Volume per atom of Li2TaNbO6 (C2) as a function of strain along [001] under uniaxial stress

Goal: the strain along [001] under uniaxial stress where Li2TaNbO6 (C2)'s volume per atom comes to 12.171 Å³, within 0.020 Å³. Calculations are done with PBEsol in VASP 6.6.1. Runs are possible only at 0, +1, +2 and +3 %.

First run: 0 %. Result: 11.911 Å³. The current value is too low. Physics tells us that stretching a crystal usually gives it more volume. This points to +1 %, which gives 12.033 Å³. A linear estimate from the last two runs gives about +2.1 %. The closest setting we can use is +2 %. The result is 12.157 Å³. The result is close enough to 12.171 Å³. The search ends after three runs.